The transverse speed of sound across crystals of space group Imm2: locating a target value

The target is a transverse speed of sound of 7.0 km/s ± 0.1 km/s. Among 11 crystals of space group Imm2, candidates are calculated one by one using SevenNet-l3i5 (SevenNet). The mean nearest-neighbour distance of the candidates, known from previous calculations, is listed below.

| candidate | mean nearest-neighbour distance (Å) |
|---|---|
| Mg2Hg3Se5 | 2.6446 |
| ZrHfTiN3 | 2.2058 |
| Ag7AuSn | 2.8988 |
| TiNbO4 | 1.9103 |
| TaPd3Rh5 | 2.7044 |
| W4Si7Ge | 2.6202 |
| In8Sb6AsP | 2.7546 |
| AlB2N3 | 1.6271 |
| KRu2BiO6 | 2.0913 |
| TiMoP2 | 2.4582 |
| ZrHfCrN3 | 2.0003 |

Earlier results for crystals of space group Imm2 show that a larger mean nearest-neighbour distance mostly accompanies a lower transverse speed of sound. This trend guides the choice of candidates. Starting with Mg2Hg3Se5, the transverse speed of sound is 1.5 km/s. The last value lies below the target. Moving to a smaller mean nearest-neighbour distance, AlB2N3 (1.6271 Å) is calculated, and 7.0 km/s is obtained. This is the crystal that was sought, and the search ends.